**Selecting one of the crystals of space group P4/mmm by its Debye temperature**

Which of 12 crystals of space group P4/mmm has a Debye temperature of 175.3 K, within 20.0 K? To answer this, I calculated the Debye temperature of one candidate after another with r2SCAN in VASP. For reference, the candidates and their volume per atom, known from earlier calculations, are:

```
candidate  volume per atom (Å³)
CaPbF4                    15.35
AgInTe2                   27.26
ZrTiC2                    11.73
TiNbN2                    10.18
NiPd2Sn                   15.01
TiIn                      18.97
BaSbPO2                   18.29
K2ICl                     38.71
WS2O                      20.80
ZrTiPb2O6                 13.37
MnSi2                     13.00
Zr2CN                     12.57
```

Earlier results for crystals of space group P4/mmm show that those with a larger volume per atom mostly have a lower Debye temperature. I used this to guide the choice of the next candidate.

The Debye temperature of TiNbN2, the first candidate, is 747.5 K. Because this is too high, I picked AgInTe2 next, with a larger volume per atom (27.26 Å³). The calculation yields 202.5 K. The value is above the target. Moving to a larger volume per atom, I calculated K2ICl, whose volume per atom is 38.71 Å³, and found 170.8 K. This crystal is therefore the one I was looking for.